**Tuning the volume per atom of CrFeO3 (R3c) by biaxial strain in the (0001) plane**

The question is which biaxial strain in the (0001) plane gives CrFeO3 (R3c) a volume per atom of 10.314 Å³, allowing a deviation of 0.020 Å³. I answer it with SevenNet, at the SevenNet-0 level. For this question I am restricted to runs at -1, 0, +1 and +2 %.

Beginning with 0 %, I get 10.417 Å³. So far the result is too high. It is known that stretching a crystal usually gives it more volume. This points me to -1 %, and that run gives 10.306 Å³. The result falls inside the tolerance, and I stop the search at this point. The runs, interpolated, place the exact value 10.314 Å³ near -0.93 %.